Locating the biaxial strain in the (0001) plane at which Ba2LaTaO6 (R-3) attains a required maximum zone-centre phonon frequency without LO shift

To identify the biaxial strain in the (0001) plane giving a maximum zone-centre phonon frequency without LO shift of 692.2 cm⁻¹ (tolerance 2.0 cm⁻¹) for Ba2LaTaO6 (R-3), we performed PET-OMAD-S calculations in UPET 0.3.1 at several settings. Runs are available at 0, +1.5, +3 and +4.5 % and at no other settings.

At +1.5 %, the calculated value is 725.0 cm⁻¹. As the result lies above the target and one point alone does not show which way to proceed, we tried 0 % next, obtaining 743.6 cm⁻¹. A linear estimate based on the last two points places the target near +4.1 %. We therefore ran at +4.5 %, the closest setting available, and obtained 693.6 cm⁻¹. This meets the target within the tolerance, and the search is therefore complete.

A full record of the runs, in the order in which they were made, is given below.

```
strain (%)  max. phonon at Γ, no LO shift (cm⁻¹)
1.5                                        725.0
0                                          743.6
4.5                                        693.6
```